Using ABINIT with PBE, we calculate the minimum direct gap of 13 crystals that contain chlorine one at a time until one comes within 0.10 eV of 2.87 eV.

From earlier calculations, we have the following values of formation energy for the candidates.

```
candidate          formation energy (eV/atom)
K2SnCl6 (P4/mnc)                        -1.50
CsRbICl (P4mm)                          -1.80
KCl (zinc blende)                       -1.91
LiCuCl2 (P4/mmm)                        -1.04
Cs2BrCl (P4/mmm)                        -1.90
Li2ClF (P4/mmm)                         -2.23
K2SnCl6 (P2_1/c)                        -1.51
K2PtCl6 (Fm-3m)                         -1.27
Na6BrCl5 (Cmmm)                         -1.81
KCl (P6_3/mmc)                          -1.97
Pb2ClF3 (R3m)                           -2.06
K5ICl4 (P4/mmm)                         -1.78
LuBe2N2Cl (P-6m2)                       -1.02
```

Looking at earlier results for crystals that contain chlorine, a higher formation energy usually comes with a smaller minimum direct gap. The search makes use of this.

1. The search opens with K5ICl4, and its minimum direct gap is 3.80 eV.
2. Too high, so a higher formation energy is called for. The next choice is K2SnCl6 (P2_1/c), at -1.51 eV/atom, and it yields 2.84 eV.

This is the crystal we were looking for, so the search stops here.